**Setting the biaxial strain in the (0001) plane to reach a chosen mean nearest-neighbour distance in Si12Ge3Sn (R3m)**

For Si12Ge3Sn (R3m), we search for the biaxial strain in the (0001) plane that brings the mean nearest-neighbour distance to 2.3783 Å. A result within 0.0010 Å counts as a match. The method is r2SCAN, and the program is VASP. The runs are limited to -1.5, -0.75, 0, +0.75 and +1.5 %.

We begin with a run at +0.75 %. It gives 2.3841 Å.

The result was too high, so the setting had to change. From physics, stretching a crystal usually moves its atoms apart. This points to 0 %, which gave 2.3786 Å. That is close enough to the target of 2.3783 Å. The search stops here.